# Worked example: which of the films that contain silicon has the wanted work function

Exercise: search 11 films that contain silicon for a work function of 4.287 eV. The tolerance is 0.040 eV. We calculate one candidate at a time with r2SCAN in VASP.

Before starting, we collect the mean nearest-neighbour distance of each candidate. These results come from earlier calculations and appear in the table below.

<table>
<tr><th>candidate</th><th>crystal structure</th><th>film</th><th>mean nearest-neighbour distance (Å)</th></tr>
<tr><td>NiIrSiGe(110)</td><td>Pmm2</td><td>4.5 Å</td><td>2.3804</td></tr>
<tr><td>YbSi(001)</td><td>Cmcm</td><td>5.8 Å</td><td>2.7121</td></tr>
<tr><td>ZrCuSiP(100)</td><td>P4/nmm</td><td>7.1 Å</td><td>2.4180</td></tr>
<tr><td>Mo2Si3Ge(010)</td><td>Amm2</td><td>9.1 Å</td><td>2.5444</td></tr>
<tr><td>SrAuSi3(100)</td><td>I4mm</td><td>4.4 Å</td><td>2.6538</td></tr>
<tr><td>Ni2SiGe(010)</td><td>Pmc2_1</td><td>11.3 Å</td><td>2.2803</td></tr>
<tr><td>Co2NiSi6(11-20)</td><td>P-3m1</td><td>3.8 Å</td><td>2.2701</td></tr>
<tr><td>NbWSi4(100)</td><td>Cmmm</td><td>4.6 Å</td><td>2.5057</td></tr>
<tr><td>Mo2SiC(100)</td><td>Pmn2_1</td><td>8.9 Å</td><td>2.1183</td></tr>
<tr><td>Nb2MoSi6(001)</td><td>C222</td><td>13.1 Å</td><td>2.5480</td></tr>
<tr><td>HfPtSi2(010)</td><td>Pmn2_1</td><td>5.7 Å</td><td>2.4589</td></tr>
</table>

For films that contain silicon, earlier results link the mean nearest-neighbour distance to the work function. A larger mean nearest-neighbour distance mostly comes with a smaller work function. The search follows this trend.

First we take ZrCuSiP(100). Its work function is 4.715 eV. This is too high. So we choose a crystal with a larger mean nearest-neighbour distance: Nb2MoSi6(001), with 2.5480 Å. It gives 3.872 eV. From the last two points, a straight line predicts a mean nearest-neighbour distance of roughly 2.4840 Å. The nearest remaining crystal is NbWSi4(100), with 2.5057 Å. It yields 4.293 eV. The result agrees with the target 4.287 eV within the tolerance. The search ends with this crystal after three runs.